Candidates: 11 crystals of space group Pa-3. The volume per atom of each is calculated in turn with PET-OMat-S+D3(BJ) in UPET 0.3.1 until one reaches 34.44 Å³ within 1.00 Å³.

The mean atomic mass of each candidate is already known and is listed below.

```
candidate  mean atomic mass (u)
ZnN2O6                     21.0
ScHO2                      19.5
SrTe2                     114.3
ZnO2                       32.5
MgF2                       20.8
BeTe2                      88.1
CaTe2                      98.4
LuHO2                      52.0
TlHO2                      59.3
SnO2                       50.2
AlHO2                      15.0
```

For crystals of space group Pa-3, earlier results show that those with a higher mean atomic mass mostly have a larger volume per atom. The next candidate is chosen on this basis.

First run: SrTe2, giving 39.76 Å³. Since the value exceeds the target, BeTe2 is chosen next for its lower mean atomic mass of 88.1 u. Result: 22.12 Å³. A straight line through the last two results places the target at a mean atomic mass of about 106.4 u. Of the remaining candidates, CaTe2 is nearest, at 98.4 u, and gives 34.70 Å³. This crystal is the one sought. The search is complete.